Calculations with PBEsol in VASP were used to determine the pressure at which the density of SrYIr4C4 (F222) reaches 11.82 g/cm³, within 0.02 g/cm³. No settings other than 0, 2, 4, 6 and 8 GPa were considered in the calculations.

The search is started at 6 GPa, where 12.04 g/cm³ is obtained.

The next run used 2 GPa, which gave 11.83 g/cm³. This setting was chosen on the side indicated by physics, since pressure raises the density and the preceding value was too high.

The target 11.82 g/cm³ is thereby reached within the tolerance, and no further runs were made.